At which biaxial strain in the (001) plane does the band gap of ZrTiO4 (I-4m2) come to 4.04 eV, within 0.02 eV? This is determined with G0W0@PBEsol in VASP 6.6.1. All crystal structures were relaxed beforehand with LDA. The accessible settings are limited to -1, 0, +1 and +2 %.

A first run at +1 % gives 3.89 eV. This is too low, and one run does not show which way to go, so a second run is made at -1 %. It gives 4.17 eV.

A straight line through the last two runs reaches the target at about -0.1 %. The nearest available setting, 0 %, gives 4.04 eV. The result matches the target of 4.04 eV within tolerance, and no further runs are needed.

The table below gives every run in chronological order.

\begin{tabular}{lr}
\hline
strain (\%) & band gap (eV) \\
\hline
1 & 3.89 \\
-1 & 4.17 \\
0 & 4.04 \\
\hline
\end{tabular}